Screening of crystals of space group I-4m2 that contain phosphorus for a target band gap

Among 8 crystals of space group I-4m2 that contain phosphorus, the aim was to find one with a band gap of 1.1 eV within 0.1 eV. The band gap was calculated for one candidate at a time with LDA in FLEUR. Structural relaxation had been carried out beforehand with PBEsol, and those structures were used without change. The search was guided by the known mean atomic mass of each candidate, given in the table below.

```
candidate	mean atomic mass (u)
Al2GaP3	36.10
GaIn2As2P	80.03
Al3Sb2P	59.24
GaB2PN2	25.06
Ga2InP3	57.86
Ga2InSbP2	73.00
AlIn2P3	58.26
Ga2InBi2P	117.20
```

The choice was guided by earlier results for crystals of space group I-4m2 that contain phosphorus, in which a higher mean atomic mass mostly went with a smaller band gap.

1. The first candidate was Al3Sb2P, for which the band gap came out as 0.8 eV.
2. The next candidate, Ga2InP3, was chosen for its lower mean atomic mass of 57.86 u, because the previous value was too low. It gave 1.0 eV.

This value agreed with the target of 1.1 eV within the tolerance, and the crystal was taken as the one sought.